# A hunt through crystals that contain aluminium for a target minimum direct gap

We are looking for a crystal with a minimum direct gap of 1.4 eV, within 0.1 eV, among 8 crystals that contain aluminium. The minimum direct gap of each candidate is calculated with r2SCAN in VASP, one by one. The structures themselves were not relaxed in these calculations. That step had been done earlier with PBE.

The table below gives the mean atomic mass, which is known for all candidates:

```
candidate     structure  mean atomic mass (u)
LiAlIr4O8         F-43m                    66
Al2SbAs            P3m1                    63
Al2In2SbAs2P         Pm                    73
Cs2LiAlI6        P4/mmm                   106
AlGaIn2Sb4         Fmm2                   102
AlGaCu2O4         P-6m2                    36
YAl2InN4           P3m1                    39
Al4GaAs5            R3m                    55
```

For crystals that contain aluminium, earlier results show that mean atomic mass and minimum direct gap tend to move in opposite directions: a higher mean atomic mass mostly means a smaller minimum direct gap. We use this to pick the next candidate. Our first calculation, for Cs2LiAlI6, gives 0.8 eV. The value lies below the target. A crystal with a lower mean atomic mass should help, so LiAlIr4O8 (66 u) is next, giving 1.4 eV. With this result, the search is over: this is the crystal we wanted, found after two runs.